**Crystal selection by mean nearest-neighbour distance among crystals that contain niobium**

This search determines which of 16 crystals that contain niobium reaches a mean nearest-neighbour distance of 2.74 Å within 0.03 Å. The mean nearest-neighbour distance is obtained with MACE-MPA-0 in MACE, for one candidate per run. The mean atomic mass of each candidate is already known and is listed below.

```
candidate,mean atomic mass (u)
NbW4 (Fmmm),165.7
Li2NbOsO6 (R3),39.3
LaNbO4 (I4_1/a),49.3
Ba2NbRuO6 (Fm-3m),56.5
NbV2O6 (P-3m1),32.3
NbIn2SbO8 (Cm),47.7
HfTi2NbO8 (C2/m),41.3
TiNbS4 (P-4m2),44.8
LaNbO4 (P-4m2),49.3
NbNO (I4_1md),41.0
Sr4ScNbO8 (C2/m),44.0
Ti2Nb2VN5 (R3m),40.3
TaNb3P4 (P1),72.9
NbNiSi (half-Heusler),59.9
Ba2ScNbS6 (Fm-3m),60.5
KNb2BiO6 (I-42m),53.0
```

For crystals that contain niobium, earlier results indicate that mean atomic mass and mean nearest-neighbour distance mostly rise together: a higher mean atomic mass goes with a larger mean nearest-neighbour distance. This relation is used to select candidates.

The search begins with TiNbS4, which gives 2.53 Å.

Since the value falls short of the target, the search moves to a higher mean atomic mass. TaNb3P4, at 72.9 u, gives 2.51 Å.

Contrary to the guiding assumption, TaNb3P4 gives a value further from the target. Mean atomic mass alone does not account for the result. Further candidates are calculated. Since the value falls short of the target, the search moves to a higher mean atomic mass. NbW4, at 165.7 u, gives 2.75 Å.

The search is complete: the crystal sought has been identified after three runs.